Which of 8 crystals that contain aluminium has a minimum direct gap of 4.41 eV, within 0.10 eV? Candidates are calculated one by one with r2SCAN in the unnamed code. The shortest interatomic distance of every candidate is known from earlier calculations and listed below.

| candidate | structure | shortest distance (Å) |
|---|---|---|
| AlAs | zinc blende | 2.459 |
| AlSb | zinc blende | 2.675 |
| LiAlH4 | I4_1/a | 1.634 |
| CaAlSiH | P3m1 | 1.733 |
| GaAlAs2 | R3m | 2.453 |
| LaAlO3 | cubic perovskite | 1.893 |
| AlP | zinc blende | 2.372 |
| AlN | zinc blende | 1.892 |

For crystals that contain aluminium, a larger shortest interatomic distance has mostly come with a smaller minimum direct gap in earlier results, and the choice uses this.

First up: AlN. Result: 4.84 eV. To bring the value down, the next candidate has a larger shortest interatomic distance: AlP (2.372 Å). It returns 3.91 eV. To bring the value up, the next candidate has a smaller shortest interatomic distance: LaAlO3 (cubic perovskite) (1.893 Å). It returns 4.14 eV. In total, three runs were made. Following the rule that guided the search, the results point to a shortest interatomic distance between 1.892 Å and 1.893 Å. No untried candidate has a shortest interatomic distance there. The closest one was LaAlO3 (cubic perovskite), at 4.14 eV. This ends the search without a match.